Our question concerns GaInAs2 (P3m1): for which biaxial strain in the (0001) plane is its mean nearest-neighbour distance equal to 2.530 Å, within a tolerance of 0.001 Å? We answer it by calculation, using UPET with PET-OMat-S. Only the settings -1.5, -1, -0.5 and 0 % are available for the calculations.

Our starting point is 0 %, which gives 2.545 Å. The value so far is too high. We know that stretching a crystal usually moves its atoms apart, so the next setting to try is −1 %. It gives 2.534 Å.

A linear estimate from the last two runs places the target near −1.36 %. The closest setting we can use is −1.5 %, and there the result is 2.530 Å. The value agrees with the target of 2.530 Å within the tolerance, which concludes the search after three runs.